The aim is to find the biaxial strain in the (110) plane at which TaC (rock salt) has a volume per atom of 10.86 Å³, to within 0.01 Å³. Calculations were carried out with MS-PBEl in VASP 6.6.1. The available settings are limited to -1.5, -1, -0.5 and 0 %.

A first calculation at 0 % gives a value of 11.07 Å³.

The result up to this point is too high. Given that stretching a crystal usually gives it more volume, the setting −1 % is taken next, and it gives 10.93 Å³.

From a linear estimate based on the last two runs, about −1.50 % is expected to give the target. The calculation is therefore run at −1.5 % and returns 10.86 Å³.

The tolerance is satisfied with this run, which concludes the search after three runs.